The task is to find which of 9 crystals of space group Pnma has a minimum direct gap of 1.748 eV, within 0.200 eV. For this, the minimum direct gap of one candidate after another is calculated with HSE03, using VASP 6.6.1. The structures were not relaxed in these calculations. They had already been relaxed with PBE.

Each candidate has a known mean atomic mass, and these values are listed in the following table.

```
candidate  mean atomic mass (u)
Ba2Sn                       131
ScAlO3                       24
LuInO3                       68
Bi2Se3                      131
ZnSeO4                       35
ZnTeO4                       43
YScO3                        36
ZnSO4                        27
Bi2S3                       103
```

In earlier results for crystals of space group Pnma, crystals with a higher mean atomic mass mostly showed a smaller minimum direct gap. Candidates are therefore picked with this trend in mind. To begin with, the minimum direct gap of LuInO3 is calculated. It is 3.724 eV. The value is too high. The next candidate is therefore Bi2S3, whose mean atomic mass of 103 u is higher, and 1.831 eV is found for it. The crystal that was sought has thus been found.